Tuning the strain normal to the plane of Sc2InN3 (P-3m1) by biaxial strain in the (0001) plane

This section determines, by calculation with PBE in GPAW 26.7.0, the biaxial strain in the (0001) plane that gives Sc2InN3 (P-3m1) a strain normal to the plane of −1.2 % to within 0.1 %. At settings other than -2.4, -1.2, +1.2 and +2.4 %, no runs could be done.

The search begins at −2.4 %, where the result is 1.2 %. It is known that a crystal that is stretched in a plane usually gets thinner across it. With the current value too high, the search therefore moves to +1.2 %, where the result is −0.6 %. By a linear estimate based on the last two runs, the target lies at about +2.4 %. The next run is therefore at +2.4 %, with the result −1.2 %. Since this value satisfies the tolerance, the search terminates after three runs.